At which biaxial strain in the (001) plane does the density of TiAlNi2 (Heusler) come to 6.20 g/cm³, to within 0.01 g/cm³? We answer this question with LAK calculations in VASP. The search is restricted to the settings at which runs can be performed, namely -1.6, -0.8, 0, +0.8 and +1.6 %.

We begin at +1.6 %, which yields 6.09 g/cm³. As the value found so far is too low and stretching a crystal usually lowers its density, the search continues with 0 %. The result at this setting is 6.16 g/cm³. A linear estimate from the last two results places the target near -0.91 %. We therefore run at -0.8 %, the nearest setting available, and obtain 6.20 g/cm³. The result is within the tolerance, so the target of 6.20 g/cm³ is met and no further runs are needed.